The goal is a density of 6.282 g/cm³ for CuBiS2 (Pnma), with a tolerance of 0.070 g/cm³, and the setting we vary is the share of Bi replaced by Sb. Each run is a PBEsol calculation in the unnamed code. The set of possible runs is limited to 0, 25, 50, 75 and 100 %.

So first we try 75 %. That gives 5.553 g/cm³. That's under the target, and a single run doesn't show the direction. So we try 25 %, and that gives 6.263 g/cm³. Since this is within the tolerance of the target value, there is no need for another run.